Selecting one of the crystals that contain iodine by its effective hole mass

I looked for a crystal among 11 crystals that contain iodine with an effective hole mass of 0.25 mₑ, within 0.04 mₑ, calculating the effective hole mass for one candidate at a time with r2SCAN in VASP. For reference, the candidates and their minimum direct gap, known from earlier calculations, are:

```
candidate  structure  minimum direct gap (eV)
InI        CsCl type                      1.5
NaCuI2          R-3m                      2.0
CsMnI3      P6_3/mmc                      2.8
RbGeI3           R3m                      1.0
Na2HgI4        P-42m                      2.3
CsGeIBr2        Amm2                      1.0
CsMgI3      P6_3/mmc                      3.8
AgPbI3          Cmcm                      2.4
Li2HgI4          I-4                      2.5
Hg2IF           I4mm                      3.0
CsPbI3        P4/mbm                      1.8
```

To choose among the candidates, I relied on earlier results for crystals that contain iodine: in these, the effective hole mass is mostly larger where the minimum direct gap is larger.

For the first candidate, Hg2IF, the calculation gives 0.72 mₑ. Because this is too high, I picked Na2HgI4 next, with a smaller minimum direct gap (2.3 eV). The calculation yields 1.10 mₑ. The result for Na2HgI4 moved away from the target, contrary to the rule of thumb, so the minimum direct gap is clearly not the only factor. I continued the search from here. To bring the result down, I turned to RbGeI3, which has a smaller minimum direct gap of 1.0 eV. Its result is 0.15 mₑ. To raise the result, I turned to InI, which has a larger minimum direct gap of 1.5 eV. Its result is 0.28 mₑ. This crystal is therefore the one I was looking for.